Which of 10 crystals that contain niobium has a Debye temperature of 439 K, within 10 K? I calculated the Debye temperature with PBEsol in GPAW, one candidate at a time. Values of the volume per atom from earlier calculations are available for all candidates. They are listed here.

```
candidate,structure,volume per atom (Å³)
NbRhPb,half-Heusler,19.96
K2TaNbO6,Fm-3m,12.67
HfNbCN,P4/mmm,11.25
Ti3Nb3SiGe2,P-62m,15.89
NbGe2,I4/mmm,15.94
TaNbGa6,P4/mmm,15.54
NbCu3S4,P-43m,20.07
TiNbRu2,P4/mmm,14.75
Nb3Si,Pm-3n,16.16
Hf2TaNbC4,P4/mmm,11.59
```

I relied on a trend seen in earlier results for crystals that contain niobium: where the volume per atom is larger, the Debye temperature mostly falls.

The first candidate is NbGe2, and its Debye temperature comes out as 507 K. That is too high, so I turned next to a crystal with a larger volume per atom: Nb3Si, whose volume per atom is 16.16 Å³. It gives 444 K. This is the crystal sought, with a value that matches 439 K within the tolerance.